We look for the pressure at which Cu2SeS (P-6m2) has a volume per atom of 18.5 Å³. A deviation of up to 0.1 Å³ is accepted. Each run is a WC calculation with SIESTA. Runs can be done at 0, 3, 6, 9 and 12 GPa and nowhere else. Any answer has to come from one of these settings.

We start at 9 GPa. The result is 16.8 Å³. The last result is too low. The relevant physics is that pressure lowers the volume per atom. 3 GPa lies on the side this suggests. Its result is 17.8 Å³. A straight line through the last two runs reaches the target at about -1.2 GPa. The nearest available setting is 0 GPa, which gives 18.4 Å³. This value is close enough to the target of 18.5 Å³. The search took three runs.